To find a crystal among 12 films with (11-20) faces with an electron affinity of 3.44 eV to within 0.10 eV, sequential PBE calculations were carried out in CP2K 2026.2. All calculations used structures previously relaxed with LDA. For each candidate, the band gap had been obtained in earlier calculations. These values are shown below.

| candidate | crystal structure | film | band gap (eV) |
|---|---|---|---|
| GaInSb2(11-20) | P3m1 | 8.8 Å | 0.96 |
| Mg2SeS(11-20) | R3m | 18.2 Å | 2.84 |
| Ga3AsP2(11-20) | P3m1 | 5.8 Å | 0.26 |
| ZnS(11-20) | R3m | 7.5 Å | 2.81 |
| Na2YScF8(11-20) | – | 8 Å, Sc at the surface | 6.54 |
| MgGeO3(11-20) | R-3 | 9.8 Å | 2.76 |
| LuScO3(11-20) | P3m1 | 5.1 Å | 2.62 |
| Zn3Cd2Se2S3(11-20) | R3m | 5.9 Å | 2.19 |
| YAlO3(11-20) | P3m1 | 6.6 Å | 3.30 |
| Al2InBSb4(11-20) | R3m | 10.5 Å | 0.33 |
| Na2YTlF8(11-20) | – | 8 Å, Tl at the surface | 3.58 |
| Hg2AsI(11-20) | R3m | 8.9 Å | 1.33 |

For films with (11-20) faces, earlier results indicated that the electron affinity was mostly smaller when the band gap was larger. The choice of candidates followed this trend. We began with Ga3AsP2(11-20), which gave 4.97 eV. To lower the result, we selected LuScO3(11-20), whose band gap of 2.62 eV was larger, and obtained 1.39 eV. From a straight line through the two latest results, the target was expected near a band gap of 1.27 eV. We therefore calculated Hg2AsI(11-20), with 1.33 eV, and obtained 3.76 eV. As the result was too high, Zn3Cd2Se2S3(11-20) followed, with a larger band gap of 2.19 eV. It gave 3.72 eV. The search terminated after four runs without identifying the wanted crystal. Its band gap was constrained by the results and the guiding rule to lie between 2.19 eV and 2.62 eV, yet the untried candidates all lay outside this range. The result closest to it was 3.72 eV, obtained for Zn3Cd2Se2S3(11-20).